Problem: find one of 11 crystals of four elements with a minimum direct gap of 0.91 eV, allowing 0.20 eV. Calculations use HSE06 in VASP, one candidate at a time. All structures had been relaxed with r2SCAN before these calculations were made.

The candidates and their known mean atomic masses:

```
candidate    structure  mean atomic mass (u)
Be2GeSnSb4         I-4                  87.1
Zr2HfGeO8           Cm                  46.8
CdHgTeS           Pmm2                 118.2
Sc2GeTe3Se        Imm2                  89.2
GaIn4BN6            Cm                  52.0
CuSiAsS            R3m                  49.7
GaIn4Sb3As2         Cm                 104.4
Sr2ZrTiO6         Pmm2                  41.0
ZrHf2TiO8           Cm                  52.0
Zr2HfTiO8          P-1                  44.7
LiYTi2O6        Pmn2_1                  28.8
```

The choice is guided by a trend seen in earlier results for crystals of four elements: a higher mean atomic mass mostly comes with a smaller minimum direct gap.

1. Start with GaIn4BN6. The result is 1.66 eV.
2. This result is too high. A crystal with a higher mean atomic mass is tried next. That is Be2GeSnSb4, with a mean atomic mass of 87.1 u. It gives 0.82 eV.

Since this agrees with the target 0.91 eV, the crystal sought has been found.